# The formation energy of crystals that contain molybdenum: finding a match to a target

With rev-vdW-DF2 in VASP 6.6.1, the formation energy of 14 crystals that contain molybdenum is calculated in turn to find one within 0.030 eV/atom of −1.044 eV/atom.

The mean nearest-neighbour distance of the candidates, taken from earlier calculations, is listed below.

\begin{tabular}{lrr}
\hline
candidate & structure & mean nearest-neighbour distance (Å) \\
\hline
V2Mo2Se7S & P3m1 & 2.492 \\
W3MoTe2SeS5 & Pm & 2.474 \\
Ta2Mo2Se7S & P3m1 & 2.551 \\
ReWMoS6 & Cm & 2.397 \\
W3MoTe6Se2 & Pmm2 & 2.670 \\
Nb2Mo2Se7S & P3m1 & 2.551 \\
ZrMo2SnS8 & P2 & 2.441 \\
VWMo2S8 & Imm2 & 2.387 \\
NbW2MoS8 & P3m1 & 2.429 \\
PtMoTe4 & P-6m2 & 2.734 \\
ZrMo3Te3Se5 & P3m1 & 2.654 \\
PtMoTeSe3 & P3m1 & 2.590 \\
WMo3Se8 & Imm2 & 2.541 \\
MoSe2 & P6\_3/mmc & 2.540 \\
\hline
\end{tabular}

Among crystals that contain molybdenum, a larger mean nearest-neighbour distance mostly goes with a higher formation energy, according to earlier results. The search uses this. The first result, for ReWMoS6, is −0.798 eV/atom. This is above the target. A candidate with a smaller mean nearest-neighbour distance should help, and VWMo2S8 has one, at 2.387 Å. Its result is −1.018 eV/atom. Being close enough to −1.044 eV/atom, this crystal ends the search.